**Finding the biaxial strain in the (001) plane that gives Co2AuBiO4 (C2/m) a chosen density**

We want to know at which biaxial strain in the (001) plane the density of Co2AuBiO4 (C2/m) comes to 10.146 g/cm³, allowing a deviation of 0.020 g/cm³. Calculations with PET-OMat-S in UPET give the answer. The runs can only be made at the following settings: -3, -2, -1 and 0 %.

The first run, at 0 %, gives 9.906 g/cm³. At this point the value is too low. It is known that stretching a crystal usually lowers its density, so the search moves to −2 %. The result there is 10.154 g/cm³. This meets the tolerance, and the search finishes. For exactly 10.146 g/cm³, interpolation between the runs gives a setting of about −1.94 %.